**Step by step: screening crystals that contain indium for their band gap**

We want to find, among 13 crystals that contain indium, a crystal with a band gap of 0.9 eV, allowing 0.1 eV either way. The band gap is calculated for one candidate after another with RPBE in Quantum ESPRESSO. The geometry of each crystal comes from an earlier relaxation with PBE, a separate method. Each candidate's mean atomic mass is known in advance and appears in the table.

| candidate | structure | mean atomic mass (u) |
|---|---|---|
| AlInO3 | R32 | 38 |
| Y3Sc4InN8 | Pm | 42 |
| AlIn2As3 | I-4m2 | 80 |
| Sc2AlInN4 | P-4m2 | 36 |
| In5AsP4 | I-4m2 | 77 |
| ZrIn2S2N2 | P-6m2 | 59 |
| Mg3In2N4 | C2/c | 40 |
| In2SbN | P-4m2 | 91 |
| ScAlGaInN4 | Pm | 39 |
| RbInBP2HO9 | P-1 | 28 |
| In2SbAs | P-4m2 | 107 |
| YScIn2N4 | Pmm2 | 52 |
| Mn2InBiO6 | R3 | 53 |

When we look at earlier results for crystals that contain indium, a higher mean atomic mass tends to go with a smaller band gap. That gives us a sensible way to choose. To begin, we take ScAlGaInN4, which gives 2.0 eV. We are above the target, so we go to ZrIn2S2N2, whose mean atomic mass of 59 u is higher. This gives 0.0 eV. A linear estimate from the last two results suggests a mean atomic mass of about 50 u. Among the crystals still left, YScIn2N4 (Pmm2) is nearest, at 52 u. Its result is 1.4 eV. If the mean atomic mass and the result were linked by a straight line, the target would sit at about 54 u. We choose Mn2InBiO6, whose mean atomic mass of 53 u is closest, and get 0.0 eV. The search is now finished, and it has not found the crystal we were after. From the rule behind the search and the values computed so far, the mean atomic mass should fall between 52 u and 53 u. Checking the remaining candidates shows that none of them is in this range. The nearest result came from YScIn2N4 (Pmm2), at 1.4 eV.